We seek the biaxial strain in the (10-10) plane at which K3NaS2O8 (P-3m1) attains a band gap of 5.10 eV to within 0.02 eV, determining it through LDA calculations in GPAW 26.7.0. Before these calculations, all structures were relaxed using PBEsol. Calculations are available only at -1.2, 0, +1.2 and +2.4 %, so the answer has to be drawn from these settings.

The first run, at 0 %, gives 5.34 eV.

Being too high, the value calls for a second run to find the direction, and at +2.4 % this yields 5.09 eV.

This value is within the tolerance of the target, so no further runs were needed, and the search was complete after two runs.

An interpolation between the runs places the exact value of 5.10 eV at about +2.30 %.